At which biaxial strain in the (001) plane does the band gap of GaSb (zinc blende) reach 0.642 eV, within 0.009 eV? Calculations with HSE06 in PySCF 2.15.1 answer the question. The crystal structures had been relaxed with r2SCAN before these calculations. Calculations are available only at -2.4, -1.6, -0.8 and 0 %.

The first run, at 0 %, gives 0.620 eV.

At the first setting, which lies at the edge of the range, the value was too low. The search continues on the only side left, with −0.8 %, and the result is 0.663 eV. Since −0.8 % and 0 % are neighbouring settings whose results bracket the target of 0.642 eV, and neither is within the tolerance, no setting fits. The best available is −0.8 %, giving 0.663 eV. Joining the two results by a straight line suggests about −0.41 %.